Finding the pressure that sets the band gap of ZnBeGe2N4 (I-4)

At which pressure does the band gap of ZnBeGe2N4 (I-4) reach 2.616 eV, within 0.008 eV? PBEsol calculations in GPAW are used to find out. Crystal structures were taken from earlier r2SCAN relaxations. Runs are available only at 0, 1.5, 3 and 4.5 GPa.

We begin at 0 GPa and obtain 2.516 eV. A run at one limit of the range gave a value that is too low. The search can only move inward from there. Next comes 3 GPa, with a result of 2.602 eV. Moving on in the same direction to 4.5 GPa gives 2.643 eV. The available settings do not reach 2.616 eV within the tolerance. It lies between the results for 3 GPa and 4.5 GPa, which are neighbours. 3 GPa is nearest, with 2.602 eV. By linear interpolation, the target corresponds to about 3.5 GPa.

The complete set of runs, in the order they were made, appears in the table below.

```
pressure (GPa)  band gap (eV)
0                       2.516
3                       2.602
4.5                     2.643
```